Tuning the Fermi velocity of TiN (rock salt) by biaxial strain in the (110) plane

For TiN (rock salt), the biaxial strain in the (110) plane giving a Fermi velocity of 7.160 ×10⁵ m/s, within 0.009 ×10⁵ m/s, is located through PBE calculations in FLEUR. Crystal structures were relaxed beforehand with PBEsol. The available settings are limited to -0.5, 0, +0.5 and +1 %. No other values can be run.

The first run, at 0 %, gives 7.229 ×10⁵ m/s.

Above target, direction unknown. Next run at -0.5 %: 7.267 ×10⁵ m/s.

From a straight line through the last two points, the target lies near +0.91 %. At +1 %, the nearest setting, the result is 7.081 ×10⁵ m/s.

A straight-line estimate gives about +0.36 %. The nearest setting, +0.5 %, yields 7.155 ×10⁵ m/s.

With this result inside the tolerance, the search ends. It took four runs.